Finding the strain along [001] under uniaxial stress at which AlCuRu (Imma) reaches a target volume per atom

At which strain along [001] under uniaxial stress does the volume per atom of AlCuRu (Imma) reach 12.949 Å³, within 0.006 Å³? We answer this with r2SCAN calculations in VASP. The available settings are -0.5, 0, +0.5 and +1 %. Runs at any other setting are not possible.

Our first calculation is at 0 %. It yields 12.907 Å³. So far the result is too low. Because stretching a crystal usually gives it more volume, the next setting is +0.5 %. It gives 12.938 Å³. We moved the right way but not far enough. At +1 % we get 12.967 Å³. So none of the available settings works. The results for the neighbours +0.5 % and +1 % enclose 12.949 Å³, yet both lie outside the tolerance. The nearer one is +0.5 %, with 12.938 Å³. A straight line through both results reaches 12.949 Å³ near +0.69 %.